### Which of the crystals of space group Cmmm has the wanted density

Task: among 14 crystals of space group Cmmm, identify one whose density is 10.29 g/cm³ to within 0.20 g/cm³. The density is obtained with PET-OMAD-S calculations in UPET 0.3.1, one crystal at a time. The candidates are listed below with their mean atomic mass, which is known beforehand.

| candidate | mean atomic mass (u) |
|---|---|
| HfSi | 103.29 |
| Sc3GaN4 | 32.58 |
| CuRu | 82.31 |
| AlWSe4 | 87.78 |
| TaV | 115.95 |
| VRuO4 | 36.00 |
| ZrSi | 59.65 |
| Mg2Cd2SeS3 | 56.07 |
| Nb8C5N | 58.38 |
| GeSnO4 | 42.56 |
| TaNbW2Si8 | 72.18 |
| Nb5Ga13 | 76.16 |
| WSiGe | 94.85 |
| HfTiSi2 | 70.63 |

For crystals of space group Cmmm, earlier results show the density is mostly higher where the mean atomic mass is higher. That points the way.

First, Nb5Ga13: 8.08 g/cm³.

The value is too low. Moving to a higher mean atomic mass, HfSi (103.29 u) gives 9.97 g/cm³.

A linear estimate from the last two results gives a mean atomic mass of roughly 107.88 u. The closest remaining candidate is TaV, at 115.95 u, which gives 12.46 g/cm³.

Conclusion: the search, which took three runs, did not turn up a suitable crystal. By the guiding rule and the values obtained, the mean atomic mass ought to lie between 103.29 u and 115.95 u. No untried candidate is in that range. The result nearest to it came from HfSi, at 9.97 g/cm³.